The share of Ni replaced by Pt is sought at which Co4Ni3Cu5 (Pmm2) has a maximum atomic spin moment of 1.987 μB, within 0.007 μB, using calculations with r2SCAN in VASP. The geometries come from an earlier relaxation with PBE. Runs could be performed at 0, 33.3, 66.7 and 100 % and at no other settings.

At 66.7 %, the first run yields 2.059 μB. With the value too high and only one run so far, a second run at 33.3 % is needed. It yields 2.013 μB.

Drawn through the last two runs, a straight line meets the target at about 14 %. The next run is at 0 %, the nearest setting, and gives 1.990 μB. The result meets the target of 1.987 μB within the tolerance, so the search stops here.